Target: an effective electron mass of 0.5 mₑ, within 0.1 mₑ, among 10 crystals that contain niobium. Each candidate is calculated in turn with SCAN in VASP. A separate r2SCAN relaxation preceded these calculations. Earlier calculations give the following values of minimum direct gap for the candidates.

```
candidate   structure  minimum direct gap (eV)
Ca4Nb2O9        P-3m1                     3.54
Ta3NbO10         Pmm2                     2.87
Li2TaNbO6          C2                     4.17
Sr4Nb2O9        P-3m1                     3.48
Nb2SnPb3O9         Cm                     1.86
Y2TaNbO8           P2                     4.26
YNbO4            P2/c                     4.12
TaNb2AsO10         Pm                     1.11
Sc2TaNbO8          P2                     4.14
Nb2S5            Pbam                     0.64
```

Previous results for crystals that contain niobium indicate that a larger minimum direct gap mostly comes with a larger effective electron mass. Candidates were chosen with this in mind.

A first calculation, for Ca4Nb2O9, gives 0.9 mₑ. Above target, so the next candidate has a smaller minimum direct gap: Ta3NbO10 at 2.87 eV, giving 0.6 mₑ. This crystal matches the target, so the search is stopped. Total: two runs.